Looking through crystals of space group Im-3m for the target shear modulus

Which of 11 crystals of space group Im-3m reaches a shear modulus of 88 GPa, within 4 GPa? We compute candidates one by one using PET-OMAD-S in UPET 0.3.1. For each candidate, the mean nearest-neighbour distance is already known from earlier calculations. The table collects these values.

\begin{tabular}{lr}
\hline
candidate & mean nearest-neighbour distance (Å) \\
\hline
Mg4AgAu3 & 2.822 \\
Al4NiOs3 & 2.570 \\
Nb7Au & 2.825 \\
Al4Ni3Os & 2.515 \\
Cs4IBr3 & 3.737 \\
Al4Ru3Os & 2.580 \\
Cs4I3Br & 3.849 \\
SrCa4La3 & 3.701 \\
ScZr3Ru4 & 2.781 \\
AgSe3 & 2.732 \\
Y4CuIr3 & 2.937 \\
\hline
\end{tabular}

Earlier results for crystals of space group Im-3m show that those with a larger mean nearest-neighbour distance mostly have a lower shear modulus. This guides the choice of candidates. The calculation for Y4CuIr3, our first pick, gives 36 GPa. Since the value is too low, we try Al4Ni3Os, which has a smaller mean nearest-neighbour distance (2.515 Å). Result: 86 GPa. That matches 88 GPa, and the search ends with this crystal after two runs.